The strain along [0001] under uniaxial stress is varied until the calculated minimum direct gap of Sc2GaInO6 (R3) comes within 0.01 eV of 3.37 eV. All runs use PBEsol in VASP 6.6.1. No settings other than -3, -2, -1 and 0 % are accessible to calculation.

The initial run is made at 0 % and gives 3.43 eV. At the limit of the range the value obtained was higher than required. The search therefore moves inward to -1 %, for which the calculation gives 3.36 eV. This satisfies the tolerance. In total the search comprised two runs. An interpolation between the runs gives about -0.86 % for exactly 3.37 eV.